## Screening crystals that contain nitrogen for a target minimum direct gap

Among 16 crystals that contain nitrogen, the workflow seeks one with a minimum direct gap within 0.1 eV of 2.0 eV, calculating the minimum direct gap with AM05 in VASP 6.6.1 for one candidate at a time. All calculations use structures relaxed earlier with PBEsol. Each candidate is listed with its known mean atomic mass:

| candidate | structure | mean atomic mass (u) |
|---|---|---|
| Ga3In2N5 | R3m | 50.9 |
| Ge3N4 | P6_3/m | 39.1 |
| B3PN2 | I-4m2 | 15.2 |
| ScInN2 | R-3m | 46.9 |
| Zr3N2O3 | Cmc2_1 | 43.7 |
| ScGa2B3N6 | Cm | 25.1 |
| ScAl2N3 | P6_3mc | 23.5 |
| Y3ScGa2N6 | Cm | 44.6 |
| Si5GeN8 | Pm | 23.2 |
| GaN | zinc blende | 41.9 |
| Al2GaInN4 | P3m1 | 36.8 |
| AlIn2BN4 | Cm | 40.4 |
| ScGaN2 | P3m1 | 35.7 |
| SrTaNO2 | Ama2 | 62.9 |
| Al2GaBN4 | P3m1 | 23.8 |
| NaLi2Sc3N3Cl3 | Cm | 26.7 |

For crystals that contain nitrogen, the minimum direct gap is mostly smaller where the mean atomic mass is higher, according to earlier results. The next candidate is chosen on this basis.

The first candidate is AlIn2BN4, with a minimum direct gap of 0.8 eV.

Since the value is too low, the next candidate is ScGa2B3N6, whose mean atomic mass is lower (25.1 u). Result: 2.8 eV.

The linear estimate from the last two results is a mean atomic mass of about 31.2 u. The closest candidate left is NaLi2Sc3N3Cl3, at 26.7 u, which gives 3.5 eV.

NaLi2Sc3N3Cl3 runs against the heuristic: its result lies further from the target. Other factors than mean atomic mass matter, so the search continues. To lower the result, Ge3N4 is tried, with a higher mean atomic mass of 39.1 u. It gives 2.0 eV.

This crystal is the one sought, and the search ends.